## Target Debye temperature of MgO (rock salt): scan over share of Mg replaced by Ba

The task was to find the share of Mg replaced by Ba at which the Debye temperature of MgO (rock salt) reached 927 K, within 30 K. This was answered with calculations using PBEsol in VASP. Only the settings 0, 25, 50, 75 and 100 % were accessible to the calculations.

Starting at 50 %, the calculation returned 414 K. This came out too low, but one run alone did not show the direction, so a second run followed at 25 %, giving 534 K.

The change was in the right direction but too small, so we went on to 0 % and obtained 930 K. The value fell within the tolerance around the target of 927 K, which ended the search.